## TiCo4Ge (P-6m2): setting the volume per atom through the choice of pressure

To find the pressure at which TiCo4Ge (P-6m2) has a volume per atom of 10.774 Å³ (within 0.050 Å³), I ran a series of SevenNet-l3i5 calculations in SevenNet 0.13.0. No settings other than 0, 5, 10 and 20 GPa can be used for the runs.

At 0 GPa, the calculation gives 11.766 Å³.

At this point the result is too high. It is known that pressure lowers the volume per atom, so the search moves to 5 GPa. This gives 11.464 Å³.

Drawing a straight line through the two most recent points puts the target near 16.4 GPa, so the next run is at 20 GPa, the closest setting available, and it yields 10.805 Å³.

This agrees with 10.774 Å³ within the tolerance, so no further runs are needed.

All of the runs discussed so far are collected in the following table, in the sequence in which they were performed.

| pressure (GPa) | volume per atom (Å³) |
|---|---|
| 0 | 11.766 |
| 5 | 11.464 |
| 20 | 10.805 |